For La2YCu3O6 (C2/m), I look for the biaxial strain in the (001) plane at which the density comes to 5.334 g/cm³, within 0.008 g/cm³, using PBEsol in VASP. I can run the calculations at -1.5, 0, +1.5 and +3 % and at no other settings.

Starting at 0 %, I get a value of 5.383 g/cm³. The value so far is too high. Since stretching a crystal usually lowers its density, I move to +3 %, which gives 5.280 g/cm³. Going by a straight line through the last two points, the target lies at about +1.4 %. So I take +1.5 %, the nearest setting, which gives 5.330 g/cm³. That result is close enough to 5.334 g/cm³, and the search ends after three runs.

You can find every run from above in this table, kept in the order in which I made them.

```
strain (%)	density (g/cm³)
0	5.383
3	5.280
1.5	5.330
```